We have 14 crystals that contain titanium and want one with a band gap of 1.19 eV, give or take 0.10 eV. The band gap is calculated with r2SCAN+rVV10, using the unnamed code, for one crystal at a time.

The following table gives the mean nearest-neighbour distance for each candidate, as obtained in earlier calculations.

| candidate | structure | mean nearest-neighbour distance (Å) |
|---|---|---|
| HfTiO4 | C2/m | 1.94 |
| TiTaNb2C4 | P2/m | 2.21 |
| HfTi2GeO8 | Pm | 1.84 |
| Ti3Pb2O8 | C2/m | 2.00 |
| ZrTiGe2O6 | I4mm | 1.94 |
| ZrTiPb2O6 | Fm-3m | 2.15 |
| TiO2 | Pbcn | 1.87 |
| ZrTi3O8 | C222 | 1.94 |
| Ba2TiPbO6 | Amm2 | 2.13 |
| TiO2 | Fd-3m | 1.81 |
| Sr2ZrTiO6 | I4/m | 2.10 |
| Ti2CoNi2Si4 | P3m1 | 2.35 |
| TiAl | P4/mmm | 2.81 |
| Ti2TaSe6 | C2/m | 2.55 |

Earlier results for crystals that contain titanium show that those with a larger mean nearest-neighbour distance mostly have a smaller band gap. We use this to guide the choice.

The first candidate is TiO2 (Fd-3m), and its band gap comes out as 3.80 eV. Since we are above the target, we move to a larger mean nearest-neighbour distance. The candidate is TiTaNb2C4 (2.21 Å), and it gives 0.00 eV. A linear estimate from the last two results points to a mean nearest-neighbour distance near 2.08 Å. The closest remaining candidate is Sr2ZrTiO6 (2.10 Å), which gives 3.13 eV. From the last two results, a straight line suggests a mean nearest-neighbour distance of roughly 2.17 Å. Among the candidates still open, ZrTiPb2O6 is closest with 2.15 Å. It gives 2.74 eV. After four runs, the search ends without a match. The results so far, together with the rule that guided the search, place the wanted crystal at a mean nearest-neighbour distance between 2.15 Å and 2.21 Å, but none of the untried candidates falls in that range. The closest result was that of TiTaNb2C4, at 0.00 eV.